## Tuning the uniaxial stress of CdSe (zinc blende) by strain along [110] under uniaxial stress

The uniaxial stress of CdSe (zinc blende) should come to 0.53 GPa, within 0.06 GPa. The strain along [110] under uniaxial stress that achieves this is sought with bond-order in LAMMPS. Runs are possible only at -1, -0.5, +0.5 and +1 %.

Starting at -0.5 % yields -0.31 GPa. So far the result is too low, and more stretching needs more tensile stress. That points to +1 %, which gives 0.52 GPa. Here the search ends, since the result is within the tolerance.